A change in volume per atom of 1.5 %, within 0.3 %, is wanted from one of 12 boron-doped crystals that contain oxygen. Calculations with PBE in VASP test the candidates one after another.

The table below shows the distance to the site's neighbours of each candidate, as found in earlier calculations.

```
candidate	crystal structure	defect	mean distance to neighbours (Å)
Mg6SnPbO2	Fm-3m	B-doped, cell of 30 atoms	2.292
ZnGeO3	R-3	B-doped, cell of 40 atoms	1.416
SiGeO4	Cmmm	B-doped, cell of 24 atoms	2.000
Zn2SiO4	I-42d	B-doped, cell of 28 atoms	1.493
MgSiO3	Imm2	B-doped, cell of 30 atoms	1.836
MgZn3Cd2O6	P3m1	B-doped, cell of 36 atoms	1.548
HfSiO4	F-43m	B-doped, cell of 24 atoms	1.469
MgCdC2O6	R-3	B-doped, cell of 40 atoms	1.372
SnSiO4	Cmmm	B-doped, cell of 24 atoms	1.949
Li2Si2O5	Ccc2	B-doped, cell of 36 atoms	1.482
Be4TeO7	F-43m	B-doped, cell of 48 atoms	1.509
Mg2GeSnO6	R3	B-doped, cell of 40 atoms	2.024
```

For boron-doped crystals that contain oxygen, earlier results show that a larger distance to the site's neighbours mostly goes with a larger change in volume per atom. This guides the choice.

The first candidate is B-doped MgSiO3. Its change in volume per atom comes out as −1.0 %.

The result falls short of the target, so a larger distance to the site's neighbours is needed. B-doped Mg2GeSnO6 has 2.024 Å and gives 1.3 %.

The target was 1.5 %, and this crystal meets it. We stop after two runs.